Among 10 crystals of two elements, the one sought has a density of 4.0 g/cm³, allowing 0.2 g/cm³. Its density is obtained candidate by candidate with PBE in the unnamed plane-wave code. The mean atomic mass of each candidate is already known:

| candidate | structure | mean atomic mass (u) |
|---|---|---|
| SbP | rock salt | 76.37 |
| In3Sb | Fm-3m | 116.55 |
| TiW4 | P-6m2 | 156.65 |
| Ge6N | F-43m | 64.26 |
| Si2Sn3 | P6/mmm | 82.46 |
| Rb3Al | Cu3Au type | 70.85 |
| Sn3As | P6_3/mmc | 107.76 |
| Cu3Sn2 | P-3m1 | 85.61 |
| SiF5 | P6_3/mmc | 20.51 |
| TiO3 | Pmmn | 23.97 |

Within crystals of two elements, earlier results link a higher mean atomic mass to a higher density in most cases, which guides the choice of candidates.

The search opens with SbP, whose density comes out as 5.7 g/cm³. Too high a value calls for a lower mean atomic mass. The candidate Ge6N, with 64.26 u, is calculated next and gives 4.1 g/cm³. With this result, the crystal sought has been found, and the search stops after two runs.